For Cd2SeS (R3m), the density depends on the biaxial strain in the (0001) plane. Runs with PBEsol in VASP are used to find where it equals 5.327 g/cm³, within 0.009 g/cm³. Calculations can be run only at the settings -3, -2, -1 and 0 %.

We begin at 0 %. The result is 5.266 g/cm³. The current value is too low. Since stretching a crystal usually lowers its density, the setting should move accordingly. The next run uses −2 %. Its value is 5.386 g/cm³. A straight line through the last two runs reaches the target at about −1.0 %. The nearest available setting is −1 %, and it gives 5.325 g/cm³. The tolerance is satisfied. The search therefore ends.

The following table gathers the runs just described. Their order is the order of execution.

| strain (%) | density (g/cm³) |
|---|---|
| 0 | 5.266 |
| −2 | 5.386 |
| −1 | 5.325 |